We looked for a crystal with a minimum direct gap of 2.88 eV, give or take 0.10 eV, among 13 crystals of four elements. Candidates were calculated one by one with r2SCAN in the unnamed plane-wave code.

The table below lists the mean nearest-neighbour distance of each candidate, as found in earlier calculations.

| candidate | structure | mean nearest-neighbour distance (Å) |
|---|---|---|
| Al2Ga4As3P3 | P3m1 | 2.394 |
| Sr2MgWO6 | I4/m | 2.072 |
| Mg2AlCuSe4 | I-42m | 2.450 |
| ZrHfPb2O6 | P4/mmm | 2.240 |
| BaTiAg2S4 | I222 | 2.452 |
| Al2GaSb2As | Imm2 | 2.536 |
| Ba3HfSn2O9 | P-3m1 | 2.239 |
| Li2NbBiO6 | P4/m | 2.070 |
| ZnAlCuSe3 | Cm | 2.394 |
| CdAg2SiS4 | I-42m | 2.295 |
| La2Al3BiO9 | P-3m1 | 2.042 |
| LaMg2TaO6 | C2/m | 2.008 |
| MgAlPO5 | P2_1/c | 1.644 |

Among crystals of four elements, a larger mean nearest-neighbour distance has mostly gone with a smaller minimum direct gap in earlier results, and the search uses that as a guide.

The first candidate is LaMg2TaO6, with a minimum direct gap of 3.77 eV. Too high. We move to a larger mean nearest-neighbour distance and try Sr2MgWO6 (2.072 Å), which gives 3.47 eV. The last two results, joined by a straight line, point to a mean nearest-neighbour distance near 2.198 Å. Of the remaining crystals, Ba3HfSn2O9 fits best (2.239 Å). Its result is 3.61 eV. Against the rule of thumb, Ba3HfSn2O9 moved the result away from the target. The mean nearest-neighbour distance clearly isn't the whole story, so the search goes on. Since that is too high, we pick Al2Ga4As3P3, whose mean nearest-neighbour distance is larger at 2.394 Å. Its result is 1.44 eV. Going by a linear estimate through the last two results, the target needs a mean nearest-neighbour distance of about 2.291 Å. Next is CdAg2SiS4, closest at 2.295 Å, which gives 1.56 eV. The result is below the target, so the next candidate should have a smaller mean nearest-neighbour distance. ZrHfPb2O6, with 2.240 Å, comes out at 2.89 eV. That matches the target of 2.88 eV, so the search ends here.